TaSi2 (P6_222): biaxial strain in the (10-10) plane required for a specified mean nearest-neighbour distance

For TaSi2 (P6_222), the biaxial strain in the (10-10) plane is varied until the mean nearest-neighbour distance reaches 2.5762 Å within 0.0020 Å. All runs use PBEsol in VASP 6.6.1. The set of permitted settings is limited to 0, +0.5, +1 and +1.5 %.

The search starts at 0 %, where the result is 2.5661 Å. +1 % is chosen next because the value is too low and stretching a crystal usually moves its atoms apart. The calculation returns 2.5864 Å.

A straight line through the last two runs reaches the target at about +0.50 %. The nearest available setting is +0.5 %, which gives 2.5761 Å. With this result inside the tolerance, the workflow finishes after three runs.

For reference, the runs described above appear below in the order of execution.

| strain (%) | mean nearest-neighbour distance (Å) |
|---|---|
| 0 | 2.5661 |
| 1 | 2.5864 |
| 0.5 | 2.5761 |